Among 10 crystals of three elements, one with a minimum direct gap of 0.64 eV, within 0.10 eV, was searched for by calculating candidates one by one with PBE+D4 in the unnamed plane-wave code. Below, the candidates are listed together with their volume per atom, taken from earlier calculations.

```
candidate        volume per atom (Å³)
Zn2TeSe (R3m)                  25.399
Al2TeSe (R3m)                  27.367
GaInN2 (R-3m)                  11.032
Cd2TeSe (R3m)                  31.490
MgZn2O3 (P-3m1)                 9.743
Al2AsP (P-4m2)                 21.443
KLiSe (P4/nmm)                 24.088
AlB3N4 (Imm2)                  10.188
Ga2AsP (P-4m2)                 21.319
Ga2TeSe (R3m)                  26.817
```

Earlier results for crystals of three elements show that those with a larger volume per atom mostly have a smaller minimum direct gap, and this trend guided the choice of candidates.

The first candidate, Ga2AsP, gives a minimum direct gap of 1.13 eV. Being too high, the value calls for a larger volume per atom. For Zn2TeSe, with 25.399 Å³, the result is 0.58 eV. Accordingly, this is the crystal being sought, found after two runs.